Here the question is which of 12 crystals of three elements gives a band gap of 3.79 eV. A deviation of 0.20 eV is allowed. The band gap is calculated candidate by candidate, using HSE06 in Quantum ESPRESSO 7.5. The crystal structures were relaxed beforehand with r2SCAN+D3(BJ).

The table below shows the known mean atomic mass of each candidate.

```
candidate,structure,mean atomic mass (u)
ScHO2,Cmc2_1,19
Be2Br3Cl,Cm,49
ZrTiCl8,P2,42
ZrHfS4,C2/m,66
ZnPS3,C2/m,39
ZrHfS4,P1,66
ZrHfS4,P-1,66
Be2BrCl3,Cm,34
ZrNCl,R-3m,47
AlPS4,I222,31
ScAlCl6,R3,36
ZrHfBr8,P2,91
```

The choice is guided by earlier results. In crystals of three elements, the mean atomic mass and the band gap mostly move in opposite directions. A higher mean atomic mass points to a smaller band gap. ZrHfS4 (P1) is calculated first. The result is 1.58 eV. The value is too low. The next crystal, ZrTiCl8, has a lower mean atomic mass: 42 u. It gives 3.71 eV. This is the crystal we were looking for.